Finding a crystal with a given formation energy among crystals of four elements

We search 13 crystals of four elements for one with a formation energy of -2.734 eV/atom, within 0.100 eV/atom. One candidate at a time is calculated with PBEsol in the unnamed plane-wave code. From earlier calculations, the volume per atom of every candidate is already known:

| candidate | structure | volume per atom (Å³) |
|---|---|---|
| Hf2SiSnO8 | Immm | 11.199 |
| RbNbWO6 | Imma | 15.467 |
| Ta3AgPtW3 | Pmmm | 16.331 |
| SnPb3Te2Se2 | Pm | 30.824 |
| AlGaInSb3 | Cm | 30.633 |
| Ti2GaPt2Sb | I-42d | 18.462 |
| Ni3IrSi3Ge | Pm | 12.796 |
| La2NiSiO6 | P4/mmm | 10.756 |
| Ga6Sb3As2P | Cm | 24.996 |
| LaYPt4Sn4 | P4mm | 21.856 |
| Al2CuAgS4 | I-42m | 19.294 |
| Ti4CoNi3Si4 | Pm | 12.752 |
| Sc4Zn2CuIr | R-3m | 17.097 |

The choice is guided by earlier results for crystals of four elements. In these, the crystals with a larger volume per atom mostly also have a higher formation energy. Candidate 1 is Ti4CoNi3Si4, with a calculated formation energy of -0.907 eV/atom. Too high. Following the rule of thumb, we pick La2NiSiO6, with a smaller volume per atom of 10.756 Å³. The result is -2.730 eV/atom. This crystal meets the target of -2.734 eV/atom within the tolerance. The search ends here, after two runs.